Which of these 15 crystals that contain oxygen has a shortest interatomic distance of 2.072 Å, give or take 0.020 Å? We work through them one by one with PBEsol runs in the unnamed code.

Known mean atomic mass values for the candidates:

| candidate | structure | mean atomic mass (u) |
|---|---|---|
| Li2O2 | P6_3/mmc | 11.47 |
| TiZnO3 | R-3 | 32.25 |
| In2O3 | P-3m1 | 55.53 |
| KNbO3 | cubic perovskite | 36.00 |
| BaTiO3 | R3m | 46.64 |
| LaNbO4 | I4_1/a | 49.30 |
| LiOsO3 | R3c | 49.03 |
| YOF | P4/nmm | 41.30 |
| BaTiO3 | cubic perovskite | 46.64 |
| VPbO3 | cubic perovskite | 61.23 |
| FeHO2 | Pmn2_1 | 22.21 |
| ZrSiO4 | I4_1/amd | 30.55 |
| HfO2 | P4_2/nmc | 70.16 |
| ZnO | Pm-3n | 40.69 |
| BaMnO3 | cubic perovskite | 48.05 |

Among crystals that contain oxygen, a higher mean atomic mass mostly goes with a larger shortest interatomic distance in earlier results. We use that to guide the choice.

First candidate: BaTiO3 (cubic perovskite), with a shortest interatomic distance of 1.985 Å. Below target. Next is LaNbO4, with a higher mean atomic mass (49.30 u). Result: 1.866 Å. Not what the rule of thumb predicted: LaNbO4 is further off. Mean atomic mass isn't everything here. On to the next. Since the value falls short of the target, the search turns to a crystal with a higher mean atomic mass, namely VPbO3 (61.23 u). The result is 1.922 Å. Too low, so we chose HfO2, with a higher mean atomic mass of 70.16 u. It gives 2.063 Å. That matches 2.072 Å within the tolerance, so this is our crystal.